The task is to find, among 12 crystals that contain boron, one whose maximum zone-centre phonon frequency without LO shift is 728.54 cm⁻¹ to within 20.00 cm⁻¹. Each candidate is calculated in turn with PET-OMat-S in UPET.

From earlier calculations we already know the mean nearest-neighbour distance of every candidate. These values are collected in the following table.

```
candidate          mean nearest-neighbour distance (Å)
Al2InB5N8 (I-4m2)                               1.6605
Pt4B3 (C2/c)                                    2.1062
YAlB2N4 (P3m1)                                  1.7202
In3B2As5 (R3m)                                  2.3508
In2BAsP2 (I-4m2)                                2.3562
GaB5P6 (P31m)                                   2.0060
MgB2 (P6/mmm)                                   2.0191
Co4BC (I422)                                    2.0986
GaBBi4Sb2 (P3m1)                                2.7364
AlB3As2P2 (Cm)                                  2.0719
ScAl2B2N5 (R3m)                                 1.7250
HfTiB2 (Pmc2_1)                                 2.1197
```

Among crystals that contain boron, a larger mean nearest-neighbour distance mostly goes with a lower maximum zone-centre phonon frequency without LO shift, according to earlier results. This helps us choose the next candidate. Starting with GaB5P6, we find a maximum zone-centre phonon frequency without LO shift of 784.39 cm⁻¹. The result is above the target. The next candidate should have a larger mean nearest-neighbour distance, so we take AlB3As2P2 (2.0719 Å) and obtain 709.19 cm⁻¹. This is the crystal we were looking for, so the search ends after two runs.